Which of 14 crystals of space group P1 that contain sulfur has a formation energy of -0.57 eV/atom, within 0.03 eV/atom? We calculate the formation energy one candidate at a time with PBEsol in VASP. We list the known mean atomic mass for each candidate here.

| candidate | mean atomic mass (u) |
|---|---|
| Na4Mg2SeS3 | 32 |
| ZrHfV2S8 | 52 |
| Pd4TeSeS6 | 69 |
| Ge2SnS2O4 | 44 |
| Zn2CdHgS4 | 72 |
| Ge6TeSe2S3 | 68 |
| Al4Cu4Te3SeS4 | 60 |
| BPSO3 | 20 |
| Pt3Te2Se2S2 | 118 |
| MgZn5Hg2Te4S4 | 87 |
| Sn7PbTe4Se2S2 | 111 |
| ZrCdAu6SeS5 | 116 |
| Mg2Ag4Ge2Te5S3 | 85 |
| Zn4Cd6TeSe3S6 | 75 |

In earlier results for crystals of space group P1 that contain sulfur, candidates with a higher mean atomic mass were mostly those with a higher formation energy. This informs which one we try next.

Our first calculation, for MgZn5Hg2Te4S4, yields -0.48 eV/atom.

The result is above the target. Next is Mg2Ag4Ge2Te5S3, with a lower mean atomic mass of 85 u, giving -0.31 eV/atom.

For Mg2Ag4Ge2Te5S3, the value went the wrong way despite its mean atomic mass, which shows that other factors matter too. The search goes on. To bring the value down, the search moves to a lower mean atomic mass and takes Ge6TeSe2S3 (68 u), which gives -0.21 eV/atom.

The result for Ge6TeSe2S3 moved away from the target, against the rule of thumb, so the mean atomic mass is not all that counts. We continue the search. To bring the value down, the search moves to a lower mean atomic mass and takes Ge2SnS2O4 (44 u), which gives -1.15 eV/atom.

A linear estimate from the last two points suggests a mean atomic mass near 59 u. Of those left, Al4Cu4Te3SeS4, at 60 u, comes closest and yields -0.56 eV/atom.

That matches the target of -0.57 eV/atom, so this is the crystal sought.